Target minimum direct gap of SiO2 (Fd-3m): scan over strain along [001] under uniaxial stress

We searched for the strain along [001] under uniaxial stress that brought the minimum direct gap of SiO2 (Fd-3m) to 5.421 eV, within 0.005 eV, using PBEsol calculations in VASP. Calculations were possible only at 0, +1.2, +2.4 and +3.6 %, so the search was restricted to these settings.

At +1.2 %, the first calculation gave 5.455 eV. This came out too high, but one run alone did not show the direction, so a second run followed at 0 %, giving 5.480 eV. From the last two runs, a linear estimate placed the target near +2.8 %. We used the closest available setting, +2.4 %, and obtained 5.422 eV. That result was close enough to 5.421 eV, so the search stopped after three runs.